Using VASP with LDA, the workflow calculates the volume per atom of 17 crystals that contain silver one by one until it finds a value of 16.78 Å³, within 0.50 Å³.

For all candidates the mean atomic mass is known in advance, as the following table shows.

```
candidate              mean atomic mass (u)
LiAg3 (Fmmm)                          82.64
AlAgSe2 (P-4m2)                       73.20
GaFeAg2Te4 (I-4)                     106.46
Ag4HgRh2Si (R3m)                     108.25
Ba2AgAuSb2 (P-6m2)                   137.17
AgF (rock salt)                       63.43
MnGaAgPt (F-43m)                     106.90
MgAgSb (half-Heusler)                 84.64
AgMo3 (Pm-3n)                         98.93
Mg2CuAg3 (R-3m)                       72.63
LiAg2Au (I4/mmm)                     104.91
InAgO2 (R-3m)                         63.67
Ag2S (Pn-3m)                          82.60
Ta3AgPtW3 (Pmmm)                     174.66
Ag3Sb (Pmm2)                         111.34
Ba2AgSbO6 (I4/m)                      60.03
AgBiF4 (R-3m)                         65.47
```

For crystals that contain silver, a higher mean atomic mass has mostly been found together with a larger volume per atom in earlier results. The search uses this to decide which candidate to calculate next. The first calculation, for Ba2AgAuSb2, yields 29.27 Å³. This is too high, so the next candidate should have a lower mean atomic mass. The choice is AgF, whose mean atomic mass is 63.43 u, and it gives 13.72 Å³. A straight line through the last two results puts the target at a mean atomic mass of about 77.94 u. Of the remaining candidates, Ag2S comes closest with 82.60 u, and it gives 24.29 Å³. A linear estimate based on the last two results points to a mean atomic mass of about 68.98 u, so AgBiF4, whose mean atomic mass of 65.47 u is nearest among those left, is calculated next. It gives 14.53 Å³. Following a straight line through the previous two results, the target should lie at a mean atomic mass near 69.42 u. Of the crystals not yet calculated, Mg2CuAg3 (72.63 u) is closest, giving 16.85 Å³. The result matches the target of 16.78 Å³ within the tolerance, so the search stops with this crystal.